There are 15 candidates, all crystals of four elements. The goal is an effective electron mass of 0.844 mₑ, with a tolerance of 0.040 mₑ. Calculations use PBE in the unnamed plane-wave code, one crystal at a time.

The band gap of every candidate is known from earlier calculations. It is listed below.

```
candidate,band gap (eV)
Zr2HfSiO8 (Amm2),3.5
Cs2AlCuCl6 (Fm-3m),0.6
Mg4ZnCd2O7 (Cm),1.1
KLuTi2O6 (Amm2),2.5
Sr2SiN2Cl2 (C2/m),2.6
SrCaHf2O6 (Amm2),3.9
Mg2ZrTiO6 (I4/m),2.6
ScGaAu2S4 (P-3m1),0.8
ZnPbTeSe (R3m),0.9
Cs2PtBr3Cl3 (R3m),1.8
Ba2TaBiO6 (Pmm2),2.1
Mg2SiGeO6 (R3),4.4
YSc2GaN4 (R3m),0.6
MgZn2WO6 (I4/m),1.6
TaSn2SbO6 (I4/m),0.7
```

Earlier results cover crystals of four elements. In these, the effective electron mass is mostly larger where the band gap is larger. The search uses this as a guide. First up: Mg2ZrTiO6, with a calculated effective electron mass of 0.355 mₑ. The result falls short of the target. So the search moves to a larger band gap, picking SrCaHf2O6 (3.9 eV). The result is 0.830 mₑ. This is the crystal sought. The search ends after two runs.